The question here is at which pressure the lattice parameter c of Rb5AgTe3 (P-62m) reaches 4.384 Å, within 0.040 Å, and we answer it with PBEsol calculations in the unnamed plane-wave code. Only the settings 0, 1, 2 and 4 GPa are available for runs, so the search is limited to these.

Starting from 0 GPa, the result is 5.240 Å. Our current value is too high. Physics points the way here: pressure usually shortens the lattice parameters. Following that, we moved to 1 GPa and obtained 4.967 Å. The linear estimate from the last two runs is about 3.1 GPa. The closest setting we can use is 4 GPa, which yields 4.403 Å. This lies within the tolerance of the target, so the search ends here, after three runs.